Calculations with r2SCAN in the unnamed plane-wave code, performed for one candidate at a time, were used to find which of 11 crystals of four elements has an effective hole mass of 2.524 mₑ, within 0.080 mₑ. Below, the candidates are listed together with their band gap, taken from earlier calculations.

| candidate | band gap (eV) |
|---|---|
| AlGaInAs3 (C222_1) | 1.056 |
| Na4Mg4SbP3 (Cm) | 0.660 |
| Mg2AlAuTe4 (I-42m) | 1.665 |
| K4CdAsP (R3m) | 1.063 |
| Li2Al3AgTe6 (P31m) | 0.744 |
| LuGa2InO6 (P-3m1) | 2.409 |
| SiGe4SnN8 (R3m) | 2.060 |
| Y3BiSe2O4 (Amm2) | 2.176 |
| MgBeGe2As4 (I-4) | 0.896 |
| Al2Ga2Sb3P (Cmm2) | 0.502 |
| Mg2AlAgTe4 (I-42m) | 2.307 |

Among crystals of four elements, a larger band gap has mostly gone with a larger effective hole mass in earlier results. The search was guided by this relation.

We began with AlGaInAs3, whose effective hole mass comes out as 0.152 mₑ. Being too low, the value calls for a larger band gap. For LuGa2InO6, with 2.409 eV, the result is 2.513 mₑ. This crystal is therefore the one sought, and the search ended after two runs.